To find which of 10 films with (11-20) faces that contain sulfur reaches a minimum direct gap of 2.398 eV (within 0.050 eV), candidates were run one by one with PBEsol in Quantum ESPRESSO 7.5. Earlier calculations give the mean nearest-neighbour distance for every candidate, as listed below.

<table>
<tr><th>candidate</th><th>crystal structure</th><th>film</th><th>mean nearest-neighbour distance (Å)</th></tr>
<tr><td>ZnBe3Se2S2(11-20)</td><td>R3m</td><td>9.0 Å</td><td>2.13</td></tr>
<tr><td>SnPbSeS(11-20)</td><td>R3m</td><td>4.2 Å</td><td>2.67</td></tr>
<tr><td>ZnPbS2(11-20)</td><td>R3m</td><td>5.8 Å</td><td>2.38</td></tr>
<tr><td>Pb4SeS3(11-20)</td><td>R-3m</td><td>8.4 Å</td><td>2.74</td></tr>
<tr><td>CdZnS2(11-20)</td><td>R3m</td><td>9.9 Å</td><td>2.34</td></tr>
<tr><td>Zn5Se2S3(11-20)</td><td>R3m</td><td>3.9 Å</td><td>2.28</td></tr>
<tr><td>Pb2SeS(11-20)</td><td>P3m1</td><td>10.4 Å</td><td>2.75</td></tr>
<tr><td>Hg5Se2S3(11-20)</td><td>R3m</td><td>6.4 Å</td><td>2.51</td></tr>
<tr><td>CdHgS2(11-20)</td><td>R3m</td><td>8.3 Å</td><td>2.47</td></tr>
<tr><td>Zn3BeSeS3(11-20)</td><td>R3m</td><td>5.6 Å</td><td>2.20</td></tr>
</table>

As earlier results for films with (11-20) faces that contain sulfur show, a larger mean nearest-neighbour distance usually means a smaller minimum direct gap. Candidates are chosen with this in mind.

A first calculation for Hg5Se2S3(11-20) returns 1.033 eV.

Too low. Moving to a smaller mean nearest-neighbour distance, the next candidate is Zn3BeSeS3(11-20) (2.20 Å), which gives 2.341 eV.

On a linear estimate, the target corresponds to a mean nearest-neighbour distance of about 2.19 Å. Running ZnBe3Se2S2(11-20), the closest remaining candidate at 2.13 Å, gives 2.394 eV.

This is the crystal the search was looking for, so it ends here.